Adjusting biaxial strain in the plane normal to [001] to reach a specified volume per atom in Ni (fcc)

At which biaxial strain in the plane normal to [001] does the volume per atom of Ni (fcc) reach 10.73 Å³, within 0.02 Å³? Calculations with r2SCAN in the unnamed plane-wave code are used to find it. Runs are possible at 0, +0.9, +2.25 and +4.8 % only.

Run 1, at +0.9 %: 10.61 Å³. The current value is too low. Since stretching a crystal usually gives it more volume, the next run uses +4.8 %, which gives 10.89 Å³. A linear estimate from the last two runs puts the target near +2.57 %. The next run is at +2.25 %, the closest setting available, and gives 10.72 Å³. This matches the target within tolerance. Three runs in total.